**Finding the biaxial strain in the (0001) plane that gives W4Se5S3 (P3m1) the wanted band gap**

To find at which biaxial strain in the (0001) plane the band gap of W4Se5S3 (P3m1) comes to 0.43 eV, within 0.02 eV, we ran calculations with PBE+D3(BJ) in VASP 6.6.1. Only the settings -2, -1, 0, +1 and +2 % can be used for the calculations.

At 0 %, the first calculation gives 0.77 eV. Since the result is too high and the direction is not known from a single run, we try +1 %. This gives 0.60 eV.

A linear estimate from the last two runs puts the target at about +2.0 %. We run the nearest available setting, +2 %, and get 0.43 eV. This meets the tolerance, and no further runs are needed.